### Which strain along [100] under uniaxial stress gives FeNi (P4/mmm) the wanted mean nearest-neighbour distance

The task was to set the strain along [100] under uniaxial stress so that FeNi (P4/mmm) had a mean nearest-neighbour distance of 2.5018 Å, within 0.0006 Å. Calculations with PBE in VASP answered it. Runs were possible only at -0.5, 0, +0.5 and +1 %.

The search began at 0 %, which gave 2.5144 Å. Stretching a crystal usually moves its atoms apart. The value so far was too high, so this fixed the side to search. We ran -0.5 % and obtained 2.5018 Å. That met the tolerance. The search was over after two runs.